Search over share of Al replaced by Cd for a set lattice parameter c in Al2AsP (Cm)

This brief seeks the share of Al replaced by Cd that brings the lattice parameter c of Al2AsP (Cm) to 7.868 Å within 0.007 Å, using PET-OMAD-S+D3(BJ) in UPET. No settings other than 0, 5.56, 8.33 and 16.67 % are available for calculation.

At 0 %, the first result is 7.812 Å. The first run used a setting at one end of the available range, and its value was too low. Only settings on one side therefore remain, and the next is 8.33 %, which gives 7.869 Å.

The result is close enough to the target, and no further runs are needed. Between the runs, exactly 7.868 Å corresponds to about 8.18 % by interpolation.